Among 9 caesium vacancies, a crystal with a defect formation energy of 2.022 eV, within 0.200 eV, was sought. Candidates were calculated one after another using PBE in Quantum ESPRESSO.

Values of outward shift of the neighbours for each candidate, taken from earlier calculations, were as follows.

| candidate | crystal structure | defect | mean outward shift of neighbours (Å) |
|---|---|---|---|
| CsH | CsCl type | Cs vacancy, cell of 31 atoms | 0.142 |
| Cs2AgSbCl6 | Fm-3m | Cs vacancy, cell of 29 atoms | 0.054 |
| Cs2LiInBr6 | Fm-3m | Cs vacancy, cell of 29 atoms | 0.043 |
| Cs2SrV4O12 | P4/mmm | Cs vacancy, cell of 37 atoms | 0.045 |
| Cs2NbF6 | P-3m1 | Cs vacancy, cell of 26 atoms | 0.075 |
| Cs3Sb2Br9 | P-3m1 | Cs vacancy (site 2 of 2), cell of 27 atoms | -0.002 |
| CsCdF3 | cubic perovskite | Cs vacancy, cell of 39 atoms | 0.105 |
| CsBr | I4/mmm | Cs vacancy, −1.5% biaxial strain in the (001) plane, cell of 31 atoms | 0.147 |
| CsClO4 | F-43m | Cs vacancy, cell of 23 atoms | 0.010 |

The choice was guided by earlier results for caesium vacancies: in most of them, a larger outward shift of the neighbours came with a lower defect formation energy.

1. The search began with the Cs vacancy in Cs2SrV4O12, whose defect formation energy came out as 5.043 eV.
2. Since the last result exceeded the target, the Cs vacancy in CsH was tried next, as its outward shift of the neighbours of 0.142 Å was larger. It gave 1.947 eV.

This crystal met the tolerance, and the search ended with it. In total, two runs were made.